This section follows a search for the strain along [110] under uniaxial stress that brings the mean nearest-neighbour distance of BaMn2Sb2 (I4/mmm) to 2.8229 Å, with a tolerance of 0.0008 Å, based on PBEsol runs in VASP 6.6.1. Runs are available at -2.4, -1.2, 0, +1.2 and +2.4 % and at no other settings, which means the setting in question can only be one of these.

At +1.2 %, the first value obtained is 2.8310 Å. It is known that stretching a crystal usually moves its atoms apart. With the current value too high, this pointed the search toward -1.2 %, and the run there gave 2.8232 Å. That is close enough to 2.8229 Å to fall within the tolerance, and no further runs were needed.